For CaS (rock salt), the biaxial strain in the (111) plane is varied until the volume per atom equals 23.73 Å³ within 0.05 Å³. Each run is a PBE calculation in VASP 6.6.1. Runs are available only at the following settings: -1.2, 0, +1.2 and +2.4 %.

A first calculation at 0 % returns 23.35 Å³. Status: too low. Because stretching a crystal usually gives it more volume, the search moves to +2.4 %, which yields 24.08 Å³. By a linear estimate, the target lies at about +1.2 %. Running at the nearest available setting, +1.2 %, gives 23.72 Å³. This is within tolerance of the target, and the search ends.

Runs described above, in the order in which they were made:

| strain (%) | volume per atom (Å³) |
|---|---|
| 0 | 23.35 |
| 2.4 | 24.08 |
| 1.2 | 23.72 |